## Exercise: screening crystals of three elements by shear modulus

The task is to find, among 8 crystals of three elements, one whose shear modulus is 21.6 GPa to within 4.0 GPa. Each candidate is calculated in turn with HSE06 in the unnamed plane-wave code.

For each candidate, the volume per atom is available from earlier calculations, as listed here.

```
candidate	volume per atom (Å³)
MgMnF6 (Fm-3m)	13.509
NbRuMo2 (P4/mmm)	15.407
NbWMo2 (F-43m)	16.006
ZnAl2Te4 (P-42m)	30.775
CdPb3S4 (Pm-3m)	25.112
ZrCo2Si2 (I4/mmm)	13.111
MgBe7C4 (P-43m)	7.472
GdGaO3 (R3c)	11.278
```

We can be guided by a trend seen before in crystals of three elements: those with a larger volume per atom mostly have a lower shear modulus. Our first choice is NbWMo2, which gives 117.9 GPa. This is too high, so we turn to a crystal with a larger volume per atom: ZnAl2Te4, with 30.775 Å³. It gives 22.3 GPa. This is within the tolerance: ZnAl2Te4 gives 22.3 GPa, and we stop after two runs.